Crystals that contain oxygen screened by effective hole mass

Among 13 crystals that contain oxygen, one is sought whose effective hole mass lies within 0.06 mₑ of 1.48 mₑ. Each candidate is calculated in turn with PBEsol in SIESTA. Geometries were taken from a prior relaxation with HSE06. For each candidate, the minimum direct gap is already available from previous calculations, as follows.

```
candidate                  minimum direct gap (eV)
NbBiO4 (P2/c)                                 2.17
LuNbO4 (I4_1/a)                               3.82
ScNbO4 (I4_1/a)                               3.59
YVO4 (I4_1/amd)                               2.96
Ba3SnO4 (Amm2)                                2.36
ScTaPb2O6 (I4/m)                              2.37
SrSiO3 (cubic perovskite)                     3.59
NbBiO4 (I4_1/a)                               3.09
Ba2TaAsO6 (Fm-3m)                             2.29
Si2N2O (Cmc2_1)                               5.15
Sr3Al2O6 (I4/mmm)                             2.14
HfSiO4 (I4_1/amd)                             5.62
Ba2TaAlO6 (Fm-3m)                             3.56
```

Earlier results for crystals that contain oxygen show that those with a larger minimum direct gap mostly have a larger effective hole mass. This guides the choice of candidates. The search starts with Ba3SnO4, which gives 0.69 mₑ. The result falls short of the target. The next candidate therefore has a larger minimum direct gap: YVO4 (2.96 eV), which gives 4.15 mₑ. Joining the two latest results by a straight line places the target near a minimum direct gap of 2.50 eV. ScTaPb2O6, with 2.37 eV, is the nearest remaining candidate and yields 0.76 mₑ. No crystal was found to meet the target of 1.48 mₑ. According to the rule governing the search and the values obtained so far, the required minimum direct gap lies between 2.37 eV and 2.96 eV, and none of the untried candidates lies within that span. Closest recorded value: 0.76 mₑ, for ScTaPb2O6.